## Searching among crystals of space group Pmn2_1 for a chosen formation energy

Goal: find which of 15 crystals of space group Pmn2_1 has a formation energy of −1.92 eV/atom, within 0.10 eV/atom. We calculate the formation energy one candidate at a time with MACE-MPA-0 in MACE. The table lists the volume per atom of every candidate, taken from earlier calculations.

| candidate | volume per atom (Å³) |
|---|---|
| TiNbSe4 | 22.065 |
| VCoAs2 | 14.674 |
| NbRuO4 | 11.754 |
| FeSbAs | 17.475 |
| YScO3 | 12.020 |
| BeCdO2 | 10.713 |
| Fe2SiGe | 12.589 |
| ZrSiSnC | 16.797 |
| Cs2InAuI6 | 46.559 |
| GaInAsP | 25.119 |
| ZrTiN | 14.276 |
| CdTeO4 | 15.398 |
| LaTi2AlO6 | 11.226 |
| ZrHfCN | 12.338 |
| TiTaCo2Si2 | 13.224 |

Earlier results for crystals of space group Pmn2_1 show that those with a larger volume per atom mostly have a higher formation energy. This guides the choice of candidates. Starting candidate GaInAsP. Result: −0.31 eV/atom. The result lies above the target. Next is LaTi2AlO6, whose volume per atom is smaller (11.226 Å³), and it yields −3.01 eV/atom. The linear estimate from the last two results points to a volume per atom near 16.835 Å³. The closest remaining candidate is ZrSiSnC, at 16.797 Å³. Result: −0.01 eV/atom. We fit a straight line to the last two results and find a volume per atom of about 13.250 Å³. Among the rest, TiTaCo2Si2 (13.224 Å³) is nearest. It gives −0.79 eV/atom. Too high. We pick NbRuO4 with a smaller volume per atom of 11.754 Å³ and obtain −1.92 eV/atom. This is the crystal we want, and the search ends.